**Target effective hole mass of BaSnS2 (P2_1/c): search over biaxial strain in the (010) plane**

The biaxial strain in the (010) plane at which the effective hole mass of BaSnS2 (P2_1/c) comes to 0.523 mₑ, within 0.006 mₑ, is sought. Calculations were performed with LDA in GPAW 26.7.0. No settings other than 0, +1, +2 and +3 % were considered in the calculations.

At +1 %, the first run yields 0.423 mₑ. The value is too low. Since one run does not show which way to go, a second run is made at +3 %. It gives 0.525 mₑ. The deviation from the target is within the tolerance. The search was therefore closed.